### Maximum zone-centre phonon frequency without LO shift of Si2GeSn (P3m1) as a function of pressure

The aim is to find the pressure at which Si2GeSn (P3m1) has a maximum zone-centre phonon frequency without LO shift of 453.2 cm⁻¹ to within 2.0 cm⁻¹. Each run is an LDA+SOC calculation in the unnamed plane-wave code. No settings other than 0, 1, 2 and 4 GPa can be run.

A first calculation at 0 GPa returns 447.1 cm⁻¹.
Too low a value from the first run, made at the outermost setting, leaves one side to search. Running 1 GPa next yields 456.5 cm⁻¹.
The search ends without a match. The results at 0 GPa and 1 GPa, which are neighbours among the available settings, bracket 453.2 cm⁻¹, yet both fall outside the tolerance. 1 GPa comes closest, at 456.5 cm⁻¹. Linear interpolation puts the target near 0.6 GPa.